At what biaxial strain in the (001) plane does BaNi2As2 (I4/mmm) arrive at a volume per atom of 18.90 Å³, give or take 0.01 Å³? The search below answers this with LDA calculations in SIESTA. Because runs can only be performed at 0, +0.75, +1.5 and +2.25 %, the question comes down to choosing among these settings.

To begin with, a run at +2.25 % gives 18.92 Å³. It is known that stretching a crystal usually gives it more volume. Since the value found so far is too high, the search shifts accordingly to +0.75 %, where the result is 18.84 Å³. With the target caught between +0.75 % and +2.25 %, a run at +1.5 % is the natural next step. It yields 18.90 Å³. This result is close enough to the target of 18.90 Å³, and the search stops.